It is to be found which of 14 crystals that contain tin reaches a band gap of 5.0 eV to within 0.2 eV. For this, evGW0@r2SCAN calculations in VASP are run on one candidate at a time. The structures used here had been relaxed beforehand with HSE06.

For all candidates, the mean atomic mass is known in advance. The values are given in the following table.

| candidate | structure | mean atomic mass (u) |
|---|---|---|
| BaSrSnO4 | Cmc2_1 | 58 |
| Si3Sn3N8 | C2 | 39 |
| BaCaSnO4 | Cmc2_1 | 51 |
| SrSnO3 | Imma | 51 |
| SiGe2Sn3N8 | Cm | 46 |
| Zr3SnO8 | Immm | 43 |
| CdCu2SnSe2S2 | Fmm2 | 73 |
| Si2GeSn3N8 | Cm | 43 |
| CdCu2SnSe2S2 | Amm2 | 73 |
| Zn2GeSnO6 | R3 | 42 |
| ZrSnO4 | I4_1md | 46 |
| ZnSnAs2 | I-42d | 83 |
| Zn2SiSnO6 | R3 | 37 |
| CdAg2SnTe3S | P1 | 108 |

In choosing candidates, use is made of earlier results for crystals that contain tin, in which a smaller band gap was mostly found where the mean atomic mass was higher. A first calculation was made for CdCu2SnSe2S2 (Fmm2), giving 0.4 eV. Since the result was too low, Zn2SiSnO6 was chosen next for its lower mean atomic mass of 37 u. A value of 4.9 eV was obtained. The target of 5.0 eV is met by this crystal, so the search is ended here.